Search over share of Br replaced by Cl for a target mean nearest-neighbour distance in Cs2SnPbBr6 (P4/mmm)

At which share of Br replaced by Cl does Cs2SnPbBr6 (P4/mmm) attain a mean nearest-neighbour distance of 3.07 Å, within 0.01 Å? The question was addressed by a series of PBEsol calculations in GPAW. No settings other than 0, 16.7, 50, 83.3 and 100 % are accessible in the calculations.

At 83.3 %, the first calculation yielded 3.01 Å.

As the result lies below the target and the trend is not yet known, a second point was calculated at 100 %, with the result 2.99 Å.

The step was in the wrong direction. A run at 16.7 %, on the other side, resulted in 3.07 Å.

With this result inside the tolerance, the search was concluded after three runs.